## Biaxial strain in the (11-20) plane required for a chosen in-plane stress in Au (hcp)

The aim is to find the biaxial strain in the (11-20) plane at which Au (hcp) has an in-plane stress of 1.2 GPa to within 0.1 GPa, using PET-OMat-S in UPET. We can carry out calculations at -1.6, -0.8, +0.8 and +1.6 %, and at no other settings.

At +0.8 % the result is 0.5 GPa. Because more stretching needs more tensile stress, a result that is too low calls for a move towards +1.6 %. That run gives 1.2 GPa. That meets the tolerance, and the search finishes after two runs.